The target is a density of 9.12 g/cm³ for Fe8Co5Pd3 (Cmm2), within 0.03 g/cm³. The setting to vary is biaxial strain in the (001) plane. Each run uses PET-OMat-S in UPET 0.3.1. The settings at which a calculation may be performed are restricted to -3, -1.5, 0, +1.5 and +3 %.

The search begins at 0 %. There the value is 8.82 g/cm³.

So far the result was too low. It is known that stretching a crystal usually lowers its density. That pointed to -3 % as the next setting. The run gave 9.12 g/cm³.

This is within the tolerance. The search ends here.